Using PBEsol+D3(BJ) in GPAW 26.7.0, I compute the effective electron mass of one candidate after another among 10 crystals that contain selenium until one is at 0.12 mₑ to within 0.01 mₑ. I used structures relaxed beforehand with r2SCAN+D3(BJ). I collected the band gap of the candidates from earlier calculations:

```
candidate    structure  band gap (eV)
SiSe2             Ibam           1.65
Ga3InSe4        P2_1/m           0.66
GaSe              C2/m           0.69
Ga4TeSeS2           Cm           0.93
Bi2Se3            R-3m           0.30
InSe             P-6m2           0.30
SiSeS             P3m1           0.72
Ga8Te2Se3S3         Cm           0.86
In8Te2Se3S3         Cm           0.35
GaSe            P6_3mc           0.87
```

For crystals that contain selenium, earlier results suggest that when the band gap is larger, the effective electron mass is mostly larger as well. That guides my next pick.

Candidate 1 is Ga4TeSeS2. Result: 0.17 mₑ. That is too high, so next is a crystal with a smaller band gap: Ga8Te2Se3S3, at 0.86 eV. It gives 0.16 mₑ. The result is above the target, so I picked SiSeS, with a smaller band gap of 0.72 eV. Result: 0.35 mₑ. With SiSeS the result got further from the target, so the band gap alone does not decide it. To bring the value down I chose Bi2Se3, whose band gap of 0.30 eV is smaller. Its result is 0.12 mₑ. That matches 0.12 mₑ within tolerance, so I have my crystal.